Question: at which biaxial strain in the (100) plane does the volume per atom of Al5Cu3AgAu (Cm) reach 14.96 Å³, within 0.03 Å³? Calculations with PET-OMat-S in UPET answer it. Only the settings -3, -2, -1 and 0 % are available for runs.

First run: 0 %, giving 15.48 Å³.

-2 % is chosen next, because the value is too high and stretching a crystal usually gives it more volume. It gives 15.13 Å³.

By a straight line through the last two points, the target lies at about -3.0 %. -3 % is nearest and gives 14.98 Å³.

The target 14.96 Å³ is met within the tolerance, and the search ends.